Calculations with WC in Quantum ESPRESSO, done one candidate at a time, are used to find which of 9 crystals of four elements has a band gap of 1.5 eV within 0.1 eV. All structures were first relaxed with r2SCAN. Each candidate's mean atomic mass, known beforehand, is given in the following table.

```
candidate	mean atomic mass (u)
Ba2FeMoO6 (Fm-3m)	52.24
ZnHgTeS (R3m)	106.41
Ba2MnWO6 (Fm-3m)	60.94
LaSc2AlO6 (R3)	35.18
LaSc3Bi2O9 (Cm)	55.72
LaMgScO4 (I4mm)	38.88
MgTaVO6 (Cm)	39.13
CoPd3Si3Ge (Pm)	66.88
Li2TaBiO6 (R3)	49.98
```

For crystals of four elements, earlier results show that the band gap is mostly smaller where the mean atomic mass is higher. This rule guides which candidate comes next.

The first candidate is ZnHgTeS, with a band gap of 0.0 eV.

With the result too low, CoPd3Si3Ge is chosen for its lower mean atomic mass of 66.88 u. It returns 0.0 eV.

Since the result falls short of the target, Li2TaBiO6 follows, its mean atomic mass being lower at 49.98 u. The result is 1.7 eV.

Linear estimate: a mean atomic mass near 51.97 u. The closest remaining candidate is Ba2FeMoO6, at 52.24 u, with a result of 0.0 eV.

No match was found. Judging by the results gathered and the rule used to steer the search, the expected mean atomic mass lies between 49.98 u and 52.24 u, but none of the candidates not yet tried falls within it. Of the crystals computed, Li2TaBiO6 came closest, at 1.7 eV.